At which biaxial strain in the (0001) plane does the maximum zone-centre phonon frequency without LO shift of Si3Ge (P3m1) reach 469 cm⁻¹, within 2 cm⁻¹? Calculations with PET-OMat-S in UPET 0.3.1 answer this. The available settings are limited to -2.4, -1.2, 0, +1.2 and +2.4 %.

At 0 %, the first calculation gives 483 cm⁻¹. This is above the target. To learn which way to go, a second run is made at −2.4 %. It gives 505 cm⁻¹.

By a straight line through the last two results, the target lies at about +1.5 %. The nearest setting available is +1.2 %. There the result is 470 cm⁻¹. This meets the target of 469 cm⁻¹. The search took three runs.